For HfO2 (single layer), which biaxial strain in its plane gives a mean nearest-neighbour distance of 2.100 Å, to within 0.002 Å? Calculations with PBE, run in VASP, will tell us. Calculations can only be run at the following settings: -1.2, 0, +1.2 and +2.4 %.

We start at 0 %, which gives 2.104 Å. The current value is too high, and stretching a crystal usually moves its atoms apart. This points towards -1.2 %, where the result is 2.093 Å. The search ends without a match. Settings -1.2 % and 0 % are neighbours and their results lie on either side of 2.100 Å, but both miss the tolerance. Of the two, 0 % comes closest with 2.104 Å. Joining the two results with a straight line gives an estimate of about -0.4 % for the target.